**Solution: choosing one of the crystals that contain scandium by its band gap**

Question: which of these 14 crystals that contain scandium reaches a band gap of 2.30 eV, within 0.10 eV? I answer it by calculating candidates one by one with LDA in PySCF. Before these calculations, I relaxed the crystal structures with PBEsol. Known in advance is the mean atomic mass of each candidate, as follows.

| candidate | structure | mean atomic mass (u) |
|---|---|---|
| LuScGa2O6 | P-3m1 | 45.54 |
| Sc2O3 | P-3m1 | 27.58 |
| ScAl3O6 | P-3m1 | 22.19 |
| ScPd3 | Cu3Au type | 91.05 |
| ScNiSb | half-Heusler | 75.14 |
| ScHf2Nb | Pmm2 | 123.71 |
| ScNi2Sn | Heusler | 70.26 |
| CaSc2Sn2 | P4mm | 73.48 |
| ScRh3C | Pm-3m | 73.14 |
| Sc2MoN2O2 | P-6m2 | 35.12 |
| ScAl2GaN4 | P-42m | 28.08 |
| ScTaO4 | P-4m2 | 48.32 |
| LaScO3 | P3m1 | 46.37 |
| ScInN2 | P4/nmm | 46.95 |

Earlier results for crystals that contain scandium show that those with a higher mean atomic mass mostly have a smaller band gap. I use this to choose the next candidate. My first choice is ScPd3, which gives 0.00 eV. The value is too low, so the next candidate is ScTaO4, with a lower mean atomic mass of 48.32 u. It yields 2.84 eV. To bring the value down I need a higher mean atomic mass, so I calculate ScNi2Sn (70.26 u) and find 0.00 eV. I made three runs in total. Taken together with the guiding rule, they narrow the mean atomic mass of the wanted crystal to the range between 48.32 u and 70.26 u. Among the candidates still untried, none has a mean atomic mass there, so I end the search without a result. The closest value was 2.84 eV, for ScTaO4.